Candidates: 8 crystals that contain lanthanum. The density of states near the Fermi level of each is calculated in turn with r2SCAN in VASP until one reaches 0.45 states/eV per atom within 0.01 states/eV per atom.

Volume per atom for each candidate, from earlier calculations:

| candidate | volume per atom (Å³) |
|---|---|
| La2SnPbO6 (P4/mmm) | 15.350 |
| LaRu2BiO6 (R32) | 12.302 |
| NaLaPb2O6 (P4/mmm) | 14.985 |
| LaSe (rock salt) | 28.408 |
| LaZrAl8 (C2/m) | 19.602 |
| LaIr2 (cubic Laves) | 19.080 |
| LaRhAs (I4_1md) | 22.019 |
| LaNi2As2 (I4/mmm) | 17.217 |

Earlier results for crystals that contain lanthanum show that a larger volume per atom mostly goes with a higher density of states near the Fermi level. This guides the choice among crystals that contain lanthanum.

Candidate 1: LaRhAs. Result: 0.51 states/eV per atom. Since the value exceeds the target, LaZrAl8 is chosen next for its smaller volume per atom of 19.602 Å³. Result: 0.51 states/eV per atom. The result is above the target, so the next candidate has a smaller volume per atom: LaNi2As2, at 17.217 Å³. It gives 0.45 states/eV per atom. The target of 0.45 states/eV per atom is met by this crystal, and the search stops here.